I looked for the biaxial strain in the (001) plane at which the density of states near the Fermi level of Fe4Co3Rh (P4/mmm) comes to 1.03 states/eV per atom, within 0.01 states/eV per atom, using LDA in VASP. Structure relaxation was done earlier, with PBEsol. The setup allows runs at -3.6, -2.4, -1.2 and 0 % and at no other settings.

Starting at 0 % gives 1.00 states/eV per atom.

With the first run at the limit of the range giving a value that was too low, every remaining setting lies on one side of it. Next in line was -2.4 %, which gave 1.08 states/eV per atom.

From a straight line through the last two points, the target falls at about -0.9 %. At -1.2 %, the nearest setting, the result is 1.03 states/eV per atom.

This meets the target of 1.03 states/eV per atom within the tolerance, and the search stops after three runs.